**Cd2TeS (P3m1): setting maximum zone-centre phonon frequency without LO shift by biaxial strain in the (0001) plane**

Target for Cd2TeS (P3m1): maximum zone-centre phonon frequency without LO shift of 253.4 cm⁻¹, tolerance 0.4 cm⁻¹. The setting varied is biaxial strain in the (0001) plane. Calculations use PBEsol in GPAW. The available settings are 0, +1.5, +3 and +4.5 %, and no others can be run.

First run at +4.5 % gives 251.0 cm⁻¹. Run one sat at the edge of the available settings and came out too low. With one side left to search, +3 % is next. Result: 253.2 cm⁻¹. That meets the target of 253.4 cm⁻¹ within tolerance. Search closed after two runs.